Which share of W replaced by Mo brings the lattice parameter c of WC (WC type) to 2.851 Å, within 0.001 Å? CHGNet 0.3.0 calculations in the chgnet package give the answer. Settings are limited to 0, 5.56, 12.5 and 25 %.

The search starts at 12.5 %, which gives 2.857 Å. The result is too high. To find the direction, a second run is made at 5.56 %, which gives 2.860 Å. A straight line through the last two runs reaches the target at about 26.4 %. The nearest available setting, 25 %, gives 2.851 Å. This meets the target of 2.851 Å within tolerance, and no further runs are needed.